Runs with PBEsol in VASP were made to find the strain along [11-20] under uniaxial stress at which Lu2S3 (R-3c) had a uniaxial stress of 0.776 GPa, within 0.100 GPa. The set of settings at which runs could be made was restricted to -2, -1, +1 and +2 %.

Starting at +2 %, the calculated value was 1.494 GPa.
The current value was too high, and more stretching needs more tensile stress. Accordingly, +1 % was chosen as the next setting. Its run gave 0.724 GPa.
The result lay close enough to the target of 0.776 GPa, so the search stopped here.
An interpolation between the runs placed the exact value of 0.776 GPa at about +1.07 %.